We look for the pressure at which MgPbSeS (R3m) has a minimum direct gap of 2.233 eV, within 0.010 eV. All runs use PBE in Quantum ESPRESSO 7.5. The available settings are limited to 0, 2, 4 and 6 GPa.

We start at 4 GPa and obtain 2.297 eV. The value is too high, but a single run cannot tell which way to move. At 0 GPa we get 2.167 eV. A straight line through the last two results meets the target at about 2.0 GPa, so we run at the nearest available setting, 2 GPa, and get 2.234 eV. That lies within tolerance of the target of 2.233 eV. The search ends after three runs.

Each run from this report appears below in the sequence in which it was made.

| pressure (GPa) | minimum direct gap (eV) |
|---|---|
| 4 | 2.297 |
| 0 | 2.167 |
| 2 | 2.234 |